Among 10 carbon vacancies, a crystal with a defect formation energy of 1.52 eV ± 0.08 eV is sought. Candidates are calculated one by one with PET-OMAD-S in UPET.

The maximum shift of a host atom of each candidate, known from earlier calculations, is listed below.

| candidate | crystal structure | defect | max. shift of a host atom (Å) |
|---|---|---|---|
| HfNbAlC | P-3m1 | C vacancy (next to 6 Nb), cell of 31 atoms | 0.03 |
| ZrHfC2 | P4/mmm | C vacancy (next to 4 Hf and 2 Zr), cell of 31 atoms | 0.10 |
| Ti3TlC | Pm-3m | C vacancy, cell of 34 atoms | 0.02 |
| ZrHf7C8 | P4/mmm | C vacancy (site 3 of 4), cell of 31 atoms | 0.09 |
| Hf3C2N | I4/mmm | C vacancy, cell of 29 atoms | 0.10 |
| TiSiC2 | P6_3mc | C vacancy (next to 3 Si and 1 Ti), cell of 31 atoms | 0.17 |
| TaC | P6_3mc | C vacancy (site 1 of 2), cell of 31 atoms | 0.19 |
| ZrTa5C6 | P-3m1 | C vacancy (site 3 of 3), cell of 35 atoms | 0.10 |
| TiTa2C3 | Immm | C vacancy (site 2 of 2), cell of 29 atoms | 0.10 |
| HfTaC2 | R-3m | C vacancy (next to 6 Hf), cell of 31 atoms | 0.05 |

The selection uses a trend seen in earlier results for carbon vacancies: a larger maximum shift of a host atom mostly comes with a lower defect formation energy.

The first candidate is the C vacancy in TiTa2C3. Its defect formation energy comes out as 0.71 eV.

Too low. Moving to a smaller maximum shift of a host atom, the C vacancy in HfNbAlC (0.03 Å) is calculated next and gives 2.85 eV.

By a linear estimate, the target corresponds to a maximum shift of a host atom of roughly 0.07 Å. Of those left, the C vacancy in ZrHf7C8, at 0.09 Å, is the closest and yields 1.57 eV.

This is within the tolerance of the target, so this crystal is the one sought.